## Search among crystals of three elements for a given band gap

Using RPBE+D3 in GPAW, candidates from 10 crystals of three elements are calculated in turn to find a band gap of 2.93 eV, within 0.20 eV. The crystal structures had been relaxed with PBE before these calculations. Candidates with their known mean atomic mass:

| candidate | mean atomic mass (u) |
|---|---|
| AlGa2As3 (P6_3mc) | 65.20 |
| MgZnSe2 (P6_3mc) | 61.91 |
| Al2SbP (P-4m2) | 51.67 |
| Mg2B2O5 (P-1) | 16.69 |
| NaBiO2 (C2/c) | 65.99 |
| SrSb2O6 (P-31m) | 47.46 |
| Si2CO6 (C222) | 18.24 |
| Ga3In5N8 (P-4) | 55.96 |
| Al2InAs3 (Imm2) | 65.59 |
| Na2CO3 (C2/m) | 17.66 |

The choice follows earlier results for crystals of three elements: those with a higher mean atomic mass mostly have a smaller band gap.

The first candidate is Ga3In5N8. Its band gap comes out as 0.15 eV. That is below the target, so the next candidate should have a lower mean atomic mass: Na2CO3, whose mean atomic mass is 17.66 u. It gives 4.17 eV. That is too high, so the next candidate should have a higher mean atomic mass: Si2CO6, with 18.24 u, which gives 6.15 eV. Contrary to the rule of thumb, Si2CO6 moved away from the target, so the mean atomic mass is not all that matters. The search continues. Since the value is too high, Al2SbP is tried next for its higher mean atomic mass of 51.67 u. It gives 0.70 eV. Since the value is too low, SrSb2O6 is tried next for its lower mean atomic mass of 47.46 u. It gives 2.94 eV. That matches the target of 2.93 eV within the tolerance. Search done after five runs.